The task is to find the biaxial strain in its plane at which GaTlS2 (single layer) has a minimum direct gap of 1.200 eV, within 0.004 eV. The calculations use PBEsol in VASP. Results can be obtained at -1, 0, +1 and +2 % only.

The first run, at +1 %, gives 1.138 eV. The result is too low, and one run cannot show the direction. So the next run is at +2 %, which gives 1.113 eV.

A straight line through the last two runs reaches the target near -1.5 %. The nearest available setting is -1 %, which gives 1.198 eV. This is within the tolerance. The search ends.